This entry looks for an elastic constant C33 of 75.54 GPa, to within 10.00 GPa, among 10 crystals that contain gallium, calculating one candidate at a time with SevenNet-l3i5 in SevenNet 0.13.0.

From earlier runs, the volume per atom of each candidate is as follows.

| candidate | volume per atom (Å³) |
|---|---|
| GaAlN2 (P3m1) | 11.17 |
| AlGa2InO6 (P-3m1) | 11.00 |
| Al2GaAsN4 (P-42m) | 12.01 |
| TiGaCu6 (P4/mmm) | 12.83 |
| Al3GaSb2P2 (P-4m2) | 24.86 |
| Ga2SbAs (P-4m2) | 26.60 |
| GaN (wurtzite) | 11.73 |
| GaInCu2O4 (P-3m1) | 12.74 |
| YGaO3 (P6_3cm) | 12.74 |
| GaInN2 (P-4m2) | 13.82 |

Within crystals that contain gallium, earlier results mostly pair a larger volume per atom with a lower elastic constant C33. The selection follows this. The search starts with AlGa2InO6, whose elastic constant C33 comes out at 289.81 GPa. The result lies above the target, so the search moves to a larger volume per atom. Al3GaSb2P2, at 24.86 Å³, gives 83.96 GPa. Found it. This crystal meets the tolerance after two runs.